For BN (zinc blende) we search for the biaxial strain in the (110) plane that gives a density of 3.58 g/cm³ within 0.01 g/cm³. Each run is a PET-MAD-S 1.6 calculation in UPET. The setup allows runs at -3, -2, -1 and 0 % and at nothing in between.

A first calculation at 0 % yields 3.52 g/cm³. The value so far is too low. Since stretching a crystal usually lowers its density, the next setting to try is −2 %, which gives 3.65 g/cm³. The linear estimate from the two latest results is about −0.9 %. At −1 %, the nearest available setting, the result is 3.58 g/cm³. That is within the tolerance, so the search ends here.

For reference, here are all the runs from this entry, in the order they were done.

| strain (%) | density (g/cm³) |
|---|---|
| 0 | 3.52 |
| −2 | 3.65 |
| −1 | 3.58 |